The task: find the biaxial strain in the (0001) plane that gives TlSbPBr (R3m) a density of 6.542 g/cm³, within 0.005 g/cm³. We calculate with PET-OMAD-S in UPET 0.3.1. The runs exist for -0.8, 0, +0.8 and +1.6 %, and for no other settings.

The first run, at 0 %, gives 6.608 g/cm³.

Our current result is too high. Because stretching a crystal usually lowers its density, we choose +1.6 % next. That run gives 6.540 g/cm³. We are within the tolerance now, and the search stops after two runs.